Calculations with PBEsol in VASP 6.6.1 determine at which volume per atom the pressure of Se (fcc) reaches 14 GPa within 4 GPa. Runs exist for 9.367, 16.991, 18.535, 19.308, 20.08, 20.852 and 21.624 Å³ and for no other setting.

At 21.624 Å³, the first run yields -7 GPa. The result is too low. It is known that a smaller volume means a higher pressure, which points to 20.852 Å³. The run at 20.852 Å³ gives -5 GPa.

From a straight line through the last two results, the target lies at about 13.52 Å³. We run at 16.991 Å³, the nearest setting available, and obtain 14 GPa. The result matches the target of 14 GPa within tolerance, and no further runs are needed.